Crystals that contain oxygen: looking for a chosen volume per atom

The aim is to find, among 13 crystals that contain oxygen, one whose volume per atom is 24.5 Å³ to within 0.7 Å³. Each candidate is calculated in turn with PBE, using VASP.

For every candidate, the mean atomic mass is known in advance. Here they are:

```
candidate            mean atomic mass (u)
ScSi2O3 (P6/mmm)                       25
Sb2Te4O (I-42m)                       110
MgSnO4 (P4/mmm)                        35
BiO4 (Pm-3m)                           55
CuO (rock salt)                        40
Ga2O (antifluorite)                    52
Sr4SbO3 (Pm-3m)                        65
Sr2TeO (P-6m2)                         80
SnO3 (Fm-3m)                           42
Al6O (Im-3)                            25
Ti3O (I4/mmm)                          40
CdH2O2 (I4/mmm)                        29
Zn2O3 (Fd-3m)                          36
```

Among crystals that contain oxygen, a higher mean atomic mass has mostly gone with a larger volume per atom in earlier results. We use that to guide the choice. To start, we calculate Sb2Te4O and get 30.1 Å³. The value lies above the target, and Sr2TeO, whose mean atomic mass of 80 u is lower, is tried next. The result is 26.9 Å³. From a straight line through the last two results, the target lies at a mean atomic mass of about 58 u. The best match left is BiO4, with 55 u, and it gives 14.6 Å³. A linear estimate based on the last two results gives a mean atomic mass of roughly 75 u. Among those left, Sr4SbO3 is closest at 65 u. Its result is 24.1 Å³. This is the crystal we were looking for, so the search stops here.